The density of AlGaSe2 (I4/mcm) depends on the biaxial strain in the (001) plane. We seek the setting that gives 4.347 g/cm³, within 0.006 g/cm³, using calculations with HSE06 in VASP 6.6.1. The search is restricted to the settings at which runs can be performed, namely 0, +0.5, +1 and +1.5 %.

Starting at +1 %, we obtain 4.387 g/cm³. We know from physics that stretching a crystal usually lowers its density. With the present value too high, the appropriate next setting is +1.5 %, and the calculation there gives 4.351 g/cm³. This value is close enough to 4.347 g/cm³, and the search is complete after two runs.